Which of 11 crystals that contain boron has a density of 1.28 g/cm³ (tolerance 0.20 g/cm³)? Candidates are evaluated sequentially with PBE in the unnamed plane-wave code.

The mean atomic mass of each candidate is known beforehand and listed below.

```
candidate         structure  mean atomic mass (u)
ZrAl3B3N               Pmm2                  27.3
Al3BN2                 I4mm                  20.0
B2Te                 P4/mmm                  49.7
CaB3F4                Im-3m                  18.6
CsB3N3                P-62m                  29.6
LiBH3      cubic perovskite                   4.2
Ga3BSb2                P3m1                  77.2
Al4B3P                Pm-3m                  21.4
PtBH4                 F-43m                  35.0
B6N                    P6mm                  11.3
SiB2                  P-4n2                  16.6
```

Earlier results for crystals that contain boron show that a higher mean atomic mass mostly accompanies a higher density. This trend guides the choice of candidates.

The first calculation, for PtBH4, yields 7.60 g/cm³. The next candidate, LiBH3, has a lower mean atomic mass of 4.2 u, chosen because the last result was too high. Its result is 1.17 g/cm³. This is the crystal that was sought, and the search ends.